### Minimum direct gap of GaInP2 (R3m) as a function of pressure

The runs below seek the pressure at which GaInP2 (R3m) has a minimum direct gap of 1.559 eV, within 0.006 eV. All of them were carried out with GLLB-SC in GPAW. The calculations start from crystal structures that had previously been relaxed with PBEsol. Because runs are possible only at 0, 0.5, 1 and 1.5 GPa, any setting outside this list lies beyond what the data set can address.

At 0 GPa, the starting point, the calculation yields 1.485 eV. The search began at one end of the settings, where the result turned out too low. Only one direction was left open after that, and the following run, at 1 GPa, gave 1.563 eV. That result lies close enough to the target of 1.559 eV, and no further runs were needed. If the runs are interpolated, exactly 1.559 eV is expected at about 0.949 GPa.